Searching over the strain along [100] under uniaxial stress to reach a target maximum zone-centre phonon frequency without LO shift for ScAlN2 (P4/mmm)

We searched for the strain along [100] under uniaxial stress at which ScAlN2 (P4/mmm) had a maximum zone-centre phonon frequency without LO shift of 639 cm⁻¹, allowing a deviation of 1 cm⁻¹. All runs used PBEsol in GPAW. We restricted ourselves to -2, -1, 0, +1 and +2 %, because no calculations could be carried out at any other setting.

As a starting point we chose 0 %. The result was 633 cm⁻¹.

Too low. One run did not tell us the direction, so we made a second one at −2 % and got 626 cm⁻¹.

Using a linear estimate from the last two runs, we expected the target at about +1.7 %. The run at +2 %, the nearest available setting, gave 639 cm⁻¹.

The value lay within the tolerance, and the search was complete after three runs.